Minimum direct gap across crystals of space group R3c: looking for a match to the target

This entry follows a search among 10 crystals of space group R3c for a minimum direct gap of 0.483 eV, to within 0.100 eV. Each candidate was calculated in turn with LDA in GPAW. Be aware that the structures were not relaxed with the same method. The relaxation was done earlier with PBEsol. For each candidate the mean atomic mass is already known. It is listed here.

\begin{tabular}{lr}
\hline
candidate & mean atomic mass (u) \\
\hline
ZrCdO3 & 50.33 \\
GaBiO3 & 65.34 \\
LiNbO3 & 29.57 \\
GaInO3 & 46.51 \\
TaAgS3 & 77.00 \\
LuGaO3 & 58.54 \\
NbAgS3 & 59.39 \\
ScAlO3 & 23.99 \\
CdTiO3 & 41.65 \\
LiTaO3 & 47.18 \\
\hline
\end{tabular}

Among crystals of space group R3c, a higher mean atomic mass has mostly gone with a smaller minimum direct gap in earlier results, and the search uses this.

The first candidate is CdTiO3, whose minimum direct gap comes out at 2.442 eV. Above the target, so the search turns to a higher mean atomic mass. For NbAgS3, with a mean atomic mass of 59.39 u, the result is 0.444 eV. This crystal is the one we were looking for, so the search stops here.